The target is a mean nearest-neighbour distance of 1.706 Å for MgSeO4 (Cmcm), with a tolerance of 0.001 Å. The biaxial strain in the (001) plane is varied between runs, each calculated with PET-MAD-S 1.6 in UPET 0.3.1. At settings other than -1.5, 0, +1.5 and +3 %, no runs could be done.

The calculation at 0 % serves as a starting point and gives 1.704 Å. It is known that stretching a crystal usually moves its atoms apart. With the current value too low, the search therefore moves to +3 %, where the result is 1.714 Å. Between 0 % and +3 % the result passes the target. A run at the intermediate setting +1.5 % gives 1.709 Å. No available setting meets the tolerance. The target of 1.706 Å lies between the results for the neighbouring settings 0 % and +1.5 %, of which 0 % comes closer, at 1.704 Å. A straight line through the two results reaches the target near +0.6 %.

All runs of this section are collected in the following table in chronological order.

```
strain (%)  mean nearest-neighbour distance (Å)
0                                         1.704
3                                         1.714
1.5                                       1.709
```